Finding the strain along [110] under uniaxial stress at which AlNi (CsCl type) reaches a target volume per atom

The question here is at which strain along [110] under uniaxial stress the volume per atom of AlNi (CsCl type) reaches 11.743 Å³, within 0.010 Å³. Calculations with mBEEF in VASP are used to answer it. Within this work, runs are possible at -2, -1, 0, +1 and +2 % and at no other settings.

A first run is made at 0 % and gives 11.622 Å³. It is known that stretching a crystal usually gives it more volume. With the present value too low, the next run therefore uses +2 %, which yields 11.748 Å³. This is within the tolerance, so the search ends here. Between the runs, interpolation places exactly 11.743 Å³ at about +1.92 %.